The question for this part of the work was at what biaxial strain in the (0001) plane the strain normal to the plane of PbSbAsO6 (P312) comes to 2.77 %, within 0.30 %. We answered it with LDA calculations in VASP. The calculations could only be carried out at -2.4, -1.2, +1.2 and +2.4 %, so the answer has to be read from these settings.

Our starting point was -1.2 %, where the calculation gave 1.38 %.

The value obtained so far was too low, and since a crystal that is stretched in a plane usually gets thinner across it, the search moved to -2.4 %, which gave 2.79 %.

That is close enough to the target of 2.77 %, and no further runs were needed.